To find a crystal among 11 indium-doped crystals whose substitution energy equals 4.02 eV within 0.20 eV, we calculated the substitution energy candidate by candidate using PBEsol in VASP. The following table gives, for each candidate, the change in volume per atom known from earlier calculations.

```
candidate	crystal structure	defect	change in volume (%)
MgZnSe2	I-42d	In-doped, cell of 32 atoms	1.7
Ga2CdGeN4	I-4	In-doped, +1.5% biaxial strain in the (001) plane, cell of 32 atoms	0.7
ZrSiC2	R3m	In-doped, cell of 28 atoms	2.8
Si4GeSn	Cm	In-doped, cell of 36 atoms	1.2
Si3Ge2SnN8	C2	In-doped, cell of 28 atoms	4.5
WSi2	Immm	In-doped, −0.5% biaxial strain in the (100) plane, cell of 27 atoms	1.3
AlN	P6_3/mmc	In-doped, cell of 32 atoms	3.4
CdSiTeC	R3m	In-doped, cell of 28 atoms	0.1
TaSiC2	P6_3mc	In-doped, cell of 32 atoms	2.7
SiGe3O8	C2	In-doped, cell of 24 atoms	4.9
AlFe3	Fm-3m	In-doped, cell of 32 atoms	1.9
```

The choice of candidates was guided by earlier results for indium-doped crystals, in which a larger change in volume per atom mostly goes together with a higher substitution energy.

The search started with In-doped AlFe3, whose substitution energy comes out as 1.71 eV. This is below the target, so we turned to a crystal with a larger change in volume per atom, namely In-doped Si3Ge2SnN8 (4.5 %), which gives 4.66 eV. Going by a linear estimate through the last two results, the target lies at a change in volume per atom near 3.9 %. Among the remaining crystals, In-doped AlN is closest with 3.4 %, and it gives 4.27 eV. A straight line through the last two results puts the target at a change in volume per atom of about 2.7 %. Of the candidates left, In-doped TaSiC2 comes nearest, with 2.7 %. It gives 1.83 eV. A straight line through the last two results puts the target at a change in volume per atom of about 3.3 %. Of those left, In-doped ZrSiC2 comes nearest (2.8 %), and it gives 1.89 eV. With the aim of reaching 4.02 eV, the search was guided by a rule that, together with the values computed so far, narrows the change in volume per atom of the wanted crystal to between 2.8 % and 3.4 %. Since no candidate left untried has a change in volume per atom in this window, the search stops at this point. In five runs, the nearest value was 4.27 eV, found for In-doped AlN.